### Choosing from crystals that contain boron on the basis of volume per atom

Among 11 crystals that contain boron, one is sought whose volume per atom lies within 0.3 Å³ of 14.0 Å³. The volume per atom is obtained candidate by candidate from PBE calculations in VASP. For all candidates the mean atomic mass is available in advance:

| candidate | structure | mean atomic mass (u) |
|---|---|---|
| YbB | CsCl type | 91.9 |
| SrB2 | P6/mmm | 36.4 |
| W2B5 | R-3m | 60.2 |
| Li3B4 | I4/mmm | 9.2 |
| NaB3 | R-3m | 13.9 |
| BF | P4_2/mmc | 14.9 |
| CaB6 | Pm-3m | 15.0 |
| HfB3 | Cu3Au type | 52.7 |
| Zr7B | Fm-3m | 81.2 |
| Pb5B4O11 | P1 | 62.8 |
| B4N3 | R-3m | 12.2 |

Earlier results for crystals that contain boron show that those with a higher mean atomic mass mostly have a larger volume per atom. This guides the choice of candidate. The first calculation, for Zr7B, yields 21.0 Å³. The result exceeds the target. The next candidate is therefore SrB2, whose mean atomic mass is lower at 36.4 u, and it yields 14.0 Å³. After two runs, SrB2 gives 14.0 Å³, which is within tolerance.